Target: a minimum direct gap of 1.441 eV (tolerance 0.006 eV) for Li2NbBiO6 (R-3), to be reached by adjusting the biaxial strain in the (0001) plane. Method PBE, code VASP. The available settings are 0, +0.75, +1.5 and +2.25 %, and runs at any other setting are not possible.

The first run, at 0 %, gives 1.526 eV. Too high at the extreme setting, so the next run moves inward. At +1.5 % the result is 1.445 eV. That meets the target of 1.441 eV. Search complete.